The question addressed is which of 9 films with (100) faces has a surface energy of 0.4 J/m², within 0.1 J/m². The surface energy is calculated one candidate at a time with PET-OMAD-S in UPET. For each candidate, the mean nearest-neighbour distance has been determined in earlier calculations. These values are collected in the table below.

```
candidate       crystal structure    film  mean nearest-neighbour distance (Å)
InPt2As(100)               Pmn2_1   3.7 Å                               2.4963
K5Ca2Bi3(100)              I4/mmm   8.5 Å                               3.3950
W5Mo(100)                    C2/m   9.5 Å                               2.6415
TiNbSi3Ge(100)                 C2   6.3 Å                               2.5487
BaMgSi(100)                P4/nmm   9.2 Å                               2.9017
SnP(100)                     I4mm  11.6 Å                               2.6023
NaInTeSe(100)                C2/m  12.0 Å                               2.7965
ZrHfO4(100)                 I-4m2   4.0 Å                               1.9918
CaNi2P2(100)               I4/mmm   7.7 Å                               2.3290
```

Among films with (100) faces, a larger mean nearest-neighbour distance has mostly been found together with a lower surface energy in earlier results. The choice of the next candidate is guided by this. A first calculation was made for BaMgSi(100), giving 0.7 J/m². That is too high, so the next candidate should have a larger mean nearest-neighbour distance: K5Ca2Bi3(100), with a mean nearest-neighbour distance of 3.3950 Å. It gives 0.3 J/m². The target of 0.4 J/m² is met by this crystal, so the search is ended here.